Locating a prescribed defect formation energy within point defects in crystals that contain nitrogen

Which of 9 point defects in crystals that contain nitrogen has a defect formation energy of 7.540 eV, within 0.300 eV? The defect formation energy is calculated for one candidate at a time with PBE in VASP 6.6.1. Earlier calculations give the maximum shift of a host atom of every candidate. These values are collected in the following table.

| candidate | crystal structure | defect | max. shift of a host atom (Å) |
|---|---|---|---|
| Ge3N4 | Fd-3m | Ge vacancy (4-fold site), cell of 27 atoms | 0.3 |
| ZrTaCN | R3m | H interstitial, cell of 29 atoms | 0.1 |
| Al2GaN3 | Cm | Ga vacancy (site 2 of 2), cell of 35 atoms | 0.2 |
| YSc2N3 | P2/m | N vacancy (site 3 of 4), cell of 23 atoms | 0.1 |
| AlGaAsN | P3m1 | Ga-on-Al antisite (4-fold site), cell of 32 atoms | 0.0 |
| ZrMoN2 | P-6 | Zr vacancy (3-fold site), cell of 35 atoms | 0.3 |
| ZnSnN2 | R3m | Zn vacancy, cell of 27 atoms | 0.2 |
| B2AsN | P-4m2 | N vacancy, cell of 31 atoms | 0.5 |
| TaMoN2 | P6_3/mmc | Ta-on-Mo antisite, cell of 32 atoms | 0.0 |

Earlier results for point defects in crystals that contain nitrogen show that those with a larger maximum shift of a host atom mostly have a higher defect formation energy. This trend guides the choice of the next candidate.

The first candidate is the N vacancy in YSc2N3. Its defect formation energy comes out as 3.258 eV. The result falls short of the target. We therefore turn to the Ge vacancy in Ge3N4, whose maximum shift of a host atom of 0.3 Å is larger. Its value is 7.487 eV. This lies within the tolerance. This crystal is the one that was sought.